### Finding the biaxial strain in the (001) plane at which SiGe3 (P2_1/m) has a desired in-plane stress

This study addressed the biaxial strain in the (001) plane required for an in-plane stress of 3.5 GPa in SiGe3 (P2_1/m), within 0.4 GPa. The in-plane stress was calculated with LDA using CP2K. Only the settings -2, -1, +1 and +2 % were available for the calculations.

The starting point was −2 %, with a result of −4.0 GPa. The next step followed from the fact that more stretching needs more tensile stress. Given that the value so far was too low, −1 % was evaluated and produced −2.0 GPa. Drawing a straight line through the last two points gave an estimate of about +1.8 %. The nearest available setting was +2 %, which gave 3.4 GPa. With this value within the tolerance, the search ended.